### Finding a crystal with a chosen volume per atom among crystals that contain oxygen

Among 14 crystals that contain oxygen, we look for one whose volume per atom comes to 17.1 Å³, allowing 0.2 Å³ either way. We calculate the volume per atom with PBEsol in the unnamed code, one crystal at a time. For each candidate, the mean atomic mass is already available. The table below lists it.

```
candidate   structure  mean atomic mass (u)
MgSc2ZrO6      P4/mmm                  30.1
LiCuO          I4/mmm                  28.8
MgWO4            P2/c                  45.4
Ba3Zr2PbO9      P-3m1                  63.0
LaHfNO2          Imma                  72.7
Zr4C3O           R-3m                  52.1
ScAlGaInO6         R3                  35.2
Cs2AsPH4O8         Pm                  31.5
Ti3GeO8          Pmmm                  28.7
Y2Ge2O7          C2/m                  39.6
AgAuO            Cmme                 106.9
MgZnCd2O4        Pmmm                  47.3
KLi3PbO4          P-1                  36.8
Sr2TaGaO6        I4/m                  52.2
```

When we choose among the candidates, a pattern from earlier results helps. In crystals that contain oxygen, those with a higher mean atomic mass mostly also have a larger volume per atom.

Our first choice is MgZnCd2O4, and the calculation gives 11.5 Å³.

Too low. So the next pick has a higher mean atomic mass. AgAuO, with 106.9 u, gives 17.1 Å³.

This falls within the tolerance, so the search is complete after two runs, and this crystal is our answer.